The task is to find, among 12 crystals of four elements, one with a mean nearest-neighbour distance of 2.0596 Å, give or take 0.0300 Å. Candidates are calculated one by one with MACE-MPA-0 in MACE. The candidates and their known values of mean atomic mass are these:

```
candidate	structure	mean atomic mass (u)
Sr2ZrRuO6	C2/m	46
Ca2TiPtO6	I4/m	42
BaCo2P2O8	R-3	34
B5Sb2AsP2	R3m	43
PdPt3Te3Se5	R3	122
Mg3ZnSn2O8	R-3m	36
Ge3PbTe2Se2	C2/m	105
Co2CuP2I2	F-43m	71
AlGaIn2N4	P3m1	48
TiTa8AlC6	P-6m2	100
CaCu2SnSe4	I-42m	75
ScGa2InN4	P2/m	44
```

Among crystals of four elements, a higher mean atomic mass has usually gone hand in hand with a larger mean nearest-neighbour distance. That pattern steers the search.

First up is ScGa2InN4: its mean nearest-neighbour distance comes out at 2.1674 Å.

To bring the value down, the next choice has a lower mean atomic mass: BaCo2P2O8, at 34 u, giving 1.7429 Å.

From the last two results, the linear estimate is a mean atomic mass of about 41 u. Ca2TiPtO6 comes nearest among those not yet tried, with 42 u, and gives 2.0585 Å.

That settles it: this is the crystal that meets the target of 2.0596 Å.